I sought the strain along [1-100] under uniaxial stress at which the volume per atom of TiNbAlC (P-3m1) reaches 13.928 Å³ within 0.010 Å³, using LDA calculations in VASP. Calculations can be carried out only at the following settings: -1.2, 0, +1.2 and +2.4 %.

I began at 0 % and obtained 13.748 Å³. Given that stretching a crystal usually gives it more volume, and that the value so far was too low, the appropriate next setting was +2.4 %. At this setting I found 13.932 Å³. The result agrees with the target within the tolerance, and the search was complete after two runs. Between the computed settings, 13.928 Å³ would be reached exactly at approximately +2.35 %.